Here the aim is to adjust the biaxial strain in the (110) plane until the density of Cr3Si (Pm-3n) comes within 0.02 g/cm³ of 7.05 g/cm³. Each run is a calculation with PBEsol in VASP 6.6.1. Only the settings -2, -1, 0, +1 and +2 % are available for the calculations.

A first calculation is made at 0 %. The result is 6.87 g/cm³.

The current value is too low. From physics we expect the following: stretching a crystal usually lowers its density. Following this, we continue with -2 % and obtain 7.06 g/cm³. Since this value is close enough to the target of 7.05 g/cm³, the search is complete. It took two runs.